In this example, runs with PET-OMat-S in UPET are made at different settings of strain along [0001] under uniaxial stress until the transverse strain of YCuO2 (P6_3/mmc) lies within 0.060 % of -0.250 %. Runs can be carried out at -1.6, -0.8, +0.8 and +1.6 %, and at no other setting.

The first run, at +1.6 %, gives -0.539 %. So far the value is too low. It is known that a crystal that is stretched in one direction usually shrinks across it. The search therefore moves to +0.8 %, with the result -0.274 %. This is within the tolerance, so the search ends.